Here the share of Sb replaced by P is varied until the Debye temperature of GaSb (zinc blende) lies within 8.0 K of 350.8 K. Every run uses PET-OMAD-S and the program UPET. We are restricted to the settings 0, 25, 50, 75 and 100 %, since runs are possible at these and at no others.

At 50 % the calculation gives 298.0 K. The value is below the target. One run alone does not show the direction to move in, so we try 25 % next and obtain 263.7 K. From a linear estimate, about 88 % should hit the target. The closest available setting is 100 %, and its result is 400.2 K. Drawing a straight line through the two most recent results, we expect the target near 73 %. We therefore run at 75 %, the closest setting to hand, and obtain 348.9 K. This meets the target of 350.8 K within the tolerance, and the search ends after four runs.

Below, the runs just described are set out in the order in which they were carried out.

```
share replaced (%)  elastic Debye temperature (K)
50                                          298.0
25                                          263.7
100                                         400.2
75                                          348.9
```